Among 11 crystals of four elements, we look for one whose transverse speed of sound is 2.1 km/s, to within 0.1 km/s. Each candidate is calculated separately with PET-OMat-S, using UPET 0.3.1.

Before starting, it helps to recall the volume per atom of the candidates, known from earlier calculations:

```json
[
  {"candidate": "Mg5Hg2TeS6 (R3m)", "volume per atom (Å³)": 25.6},
  {"candidate": "ZnSiCS (R3m)", "volume per atom (Å³)": 14.2},
  {"candidate": "ZnCd2Te2Se (Imm2)", "volume per atom (Å³)": 31.8},
  {"candidate": "CoPt6IrSi8 (Cm)", "volume per atom (Å³)": 14.8},
  {"candidate": "AlIn5P2N4 (Cm)", "volume per atom (Å³)": 18.0},
  {"candidate": "InNi3AuBi (P3m1)", "volume per atom (Å³)": 16.0},
  {"candidate": "SrCaAsCl (Pmmm)", "volume per atom (Å³)": 29.0},
  {"candidate": "Ca3Ag3Sb2P (P-6)", "volume per atom (Å³)": 23.5},
  {"candidate": "Y3Sc2AlN6 (P2/m)", "volume per atom (Å³)": 12.7},
  {"candidate": "ScAl2InN4 (P-42m)", "volume per atom (Å³)": 12.8},
  {"candidate": "NiCu2Ag3Sn2 (Amm2)", "volume per atom (Å³)": 16.8}
]
```

For crystals of four elements, earlier results suggest a simple trend: the volume per atom and the transverse speed of sound tend to move in opposite directions, so a larger volume per atom mostly means a lower transverse speed of sound. We let this trend guide the search. We begin with Y3Sc2AlN6, which gives 4.6 km/s. This is too high, so we turn to a crystal with a larger volume per atom: Mg5Hg2TeS6, whose volume per atom is 25.6 Å³. It gives 2.1 km/s. With this, the target of 2.1 km/s is met, and the search among the crystals ends.